## Screening crystals of space group P4mm for a wanted elastic constant C44

Target: an elastic constant C44 of 90 GPa, within 2 GPa, for one of 9 crystals of space group P4mm. Calculations are done one at a time with PBE in the unnamed code. Earlier calculations give the formation energy of each candidate:

| candidate | formation energy (eV/atom) |
|---|---|
| Hf2Si2PCl | −0.8079 |
| Hf2Si2PI | −0.6141 |
| Ba2TiPbO6 | −2.3765 |
| TiZn2Ni2Au | −0.2935 |
| NbCrW2P2 | −0.2710 |
| La2SbBrF2 | −2.6002 |
| Hf2Si2PBr | −0.7129 |
| TiSnPb2O6 | −1.8296 |
| HfTiPb2O6 | −2.4031 |

Earlier results for crystals of space group P4mm show that those with a higher formation energy mostly have a higher elastic constant C44. This guides the choice. The first calculation, for HfTiPb2O6, gives 31 GPa. The result lies below the target. The next candidate therefore has a higher formation energy: TiZn2Ni2Au, at −0.2935 eV/atom, which gives 72 GPa. The result is below target. Next comes NbCrW2P2, whose formation energy is higher at −0.2710 eV/atom, and it gives 91 GPa. It meets the target of 90 GPa. This is the crystal sought.